## Search among films with (001) faces for a given ionisation energy

Among 9 films with (001) faces, one is sought whose ionisation energy lies within 0.1 eV of 7.1 eV. The ionisation energy is obtained candidate by candidate from PBE0@PBE calculations in GPAW. Structural relaxation had been carried out earlier with PBE. Values of the band gap from earlier calculations are given for each candidate in the table below.

| candidate | crystal structure | film | band gap (eV) |
|---|---|---|---|
| SiGeO4(001) | P2_1 | 7.1 Å | 5.4 |
| TaAlO4(001) | C2/m | 12.4 Å | 6.5 |
| HfGeO4(001) | I4_1/a | 5.3 Å | 5.9 |
| NbInO4(001) | P2/c | 7.8 Å | 5.0 |
| LaNbO4(001) | I4_1/a | 8.8 Å | 6.7 |
| PbSe(001) | rock salt | 12.4 Å | 2.0 |
| Ge3SeO5(001) | – | 11 Å, Se at the surface | 3.1 |
| Ta3N5(001) | Cmcm | 10.3 Å | 3.0 |
| TlCl(001) | rock salt | 16.3 Å | 4.3 |

In earlier results for films with (001) faces, those with a larger band gap have mostly shown a higher ionisation energy. The search makes use of this. LaNbO4(001) is taken first. Its ionisation energy is 8.5 eV. The value lies above the target, so NbInO4(001), whose band gap of 5.0 eV is smaller, is calculated next, giving 8.2 eV. With the result above the target, TlCl(001) follows, having a band gap of 4.3 eV, which is smaller. Its result is 6.5 eV. The band gap of the wanted crystal should lie between 4.3 eV and 5.0 eV, on the evidence of the results so far and the rule behind the search. No untried candidate is to be found there, so the search stopped after three runs. The nearest result was 6.5 eV, for TlCl(001).